Screening films with (11-20) faces for a chosen electron affinity

One at a time, 11 films with (11-20) faces are calculated with AM05 in Quantum ESPRESSO 7.5 until one has an electron affinity of 2.83 eV, within 0.05 eV. Before these calculations, all structures had been relaxed with PBEsol. For each candidate, the band gap is known from earlier calculations:

```
candidate       crystal structure             film  band gap (eV)
ZnSiN2(11-20)                 R3m            9.2 Å          1.198
Si3Ge(11-20)                  R3m  3.9 Å, H-capped          2.090
CaMgTe2(11-20)               P3m1            9.5 Å          2.584
AlGa4P5(11-20)                R3m            7.7 Å          1.163
GaInP2(11-20)                 R3m            8.0 Å          1.294
AlGaPN(11-20)                P3m1            6.9 Å          1.522
GaAlSb2(11-20)                R3m            8.7 Å          0.643
GaInN2(11-20)                P3m1           10.1 Å          0.798
In2SbAs(11-20)               P3m1            8.9 Å          0.984
ZnTe(11-20)              wurtzite            8.6 Å          2.118
AlInP2(11-20)                 R3m            8.0 Å          1.396
```

Earlier results for films with (11-20) faces show that those with a larger band gap mostly have lower values of electron affinity. This guides the choice.

1. The first candidate is GaAlSb2(11-20), with an electron affinity of 4.01 eV.
2. The value is too high, so Si3Ge(11-20) is tried next for its larger band gap of 2.090 eV. It gives 2.85 eV.

This is the crystal that was looked for, and the search ends.